Selection from films with (001) faces by electron affinity

Among 9 films with (001) faces, a crystal with an electron affinity of 1.012 eV, within 0.070 eV, was sought. The electron affinity was calculated for one candidate at a time with RPBE in GPAW 26.7.0. Atomic positions and cell parameters were taken from earlier relaxations with PBE.

Earlier calculations give the following values of the band gap for the candidates.

```
candidate	crystal structure	film	band gap (eV)
SiGeN2O(001)	P2_1	9.7 Å	2.6
ZrSiO4(001)	I4_1/a	5.3 Å	3.9
CdSb4(001)	P2_1/c	4.5 Å	0.5
HfTiO4(001)	P2/c	10.2 Å	2.3
Hf3W2O10(001)	–	8 Å, W at the surface	0.4
MgTi2O5(001)	Cmcm	15.2 Å	2.0
Li2CO3(001)	C2/c	5.8 Å	4.8
HfO2(001)	–	8 Å, Hf at the surface	3.1
PbF2(001)	Pnma	3.9 Å	4.4
```

The choice of candidates relied on earlier results for films with (001) faces, in which the electron affinity is mostly smaller where the band gap is larger.

The first candidate is SiGeN2O(001), with an electron affinity of 3.737 eV. Too high. Moving to a larger band gap, the next candidate is PbF2(001) (4.4 eV), which yields 2.253 eV. Since the value exceeds the target, Li2CO3(001) was taken next because of its larger band gap of 4.8 eV. The result is 1.013 eV. This crystal is the one sought, and the search ends after three runs.